### Search over biaxial strain in the (001) plane for a prescribed minimum direct gap of Ge2SiN4 (P2_1/m)

The aim here is to find the biaxial strain in the (001) plane for which Ge2SiN4 (P2_1/m) has a minimum direct gap of 3.328 eV, to within 0.008 eV. Calculations were carried out with VASP 6.6.1 at the r2SCAN level. Runs are available at 0, +0.5, +1 and +1.5 % and at no other settings.

Starting at 0 %, we obtain 3.475 eV. Since the first run was made at an extreme setting and the value obtained was too high, the remaining settings all lie on one side. Of these, +1 % is the next, and it gives 3.381 eV. A linear estimate based on the last two points places the target near +1.56 %. We therefore ran at +1.5 %, the closest setting available, and obtained 3.323 eV. This lies within the tolerance, and the search ends here.